### The biaxial strain in the (0001) plane required for a chosen band gap in LuBO3 (R-3c)

At which biaxial strain in the (0001) plane does the band gap of LuBO3 (R-3c) come to 5.629 eV, to within 0.010 eV? We answer this question with r2SCAN calculations in VASP 6.6.1. Calculations are available only at the following settings: -2, -1, 0, +1 and +2 %.

The calculation at 0 %, our starting point, gives 5.716 eV. The result lies above the target. To learn in which direction to move, we make a second run at +2 % and obtain 5.757 eV. The value has moved the wrong way, so the next setting, -1 %, lies on the other side. It gives 5.633 eV. The result is within the tolerance, so the target of 5.629 eV is met and no further runs are needed.